The band gap of HfSe2 (CdI2 type) as a function of strain along [11-20] under uniaxial stress: work so far

We want to find the strain along [11-20] under uniaxial stress at which the band gap of HfSe2 (CdI2 type) comes to 0.71 eV, to within 0.01 eV, using r2SCAN+rVV10 calculations in VASP. Only the settings -1.5, -1, -0.5 and 0 % are available for runs.

At 0 %, the starting point, the result is 0.81 eV.

The first run already used the setting at the end of the range, and its value came out too high. Only settings on one side remain, so the next run used -1 %, which gave 0.69 eV.

Since the results at -1 % and 0 % bracket the target, we chose -0.5 %, which lies between them, and obtained 0.75 eV.

Settings -1 % and -0.5 % sit next to each other and their results enclose the target of 0.71 eV. Neither is close enough to count. The nearer one is -1 %, which gave 0.69 eV. Drawing a straight line between the two results, the target would be met at roughly -0.83 %.